The task is to find the biaxial strain in the (001) plane that brings the density of YAl2 (cubic Laves) to 3.97 g/cm³, within 0.01 g/cm³, with PET-MAD-S 1.6 calculations in UPET. No settings other than -1, -0.5, 0, +0.5 and +1 % were accessible to the calculations.

At 0 %, the first run yields 3.90 g/cm³. The value so far is too low. Since stretching a crystal usually lowers its density, the next setting is -1 %, which gives 3.97 g/cm³. The result meets the target of 3.97 g/cm³ within the tolerance, so the search stops here.